Calculations with PBEsol in Quantum ESPRESSO 7.5 are used to locate the biaxial strain in the (110) plane at which ZnSe (zinc blende) has a phonon-limited hole mobility at 300 K normal to the strained plane of 76 cm²/(V s), within 6 cm²/(V s). The mobility also draws on other calculations: HSE06 bands from VASP, and GGA electron–phonon couplings from Quantum ESPRESSO. Calculations are available only at 0, +1, +2 and +3 %.

A first calculation at +2 % yields 183 cm²/(V s).

This is too high, and a single run does not show which direction lowers it, so a second run is made at +3 %. It gives 192 cm²/(V s).

Reversing the direction of the last step, the next run at +1 % gives 150 cm²/(V s).

Moving further in the same direction, to 0 %, gives 77 cm²/(V s).

This satisfies the tolerance around the target 76 cm²/(V s), and the search concludes after four runs.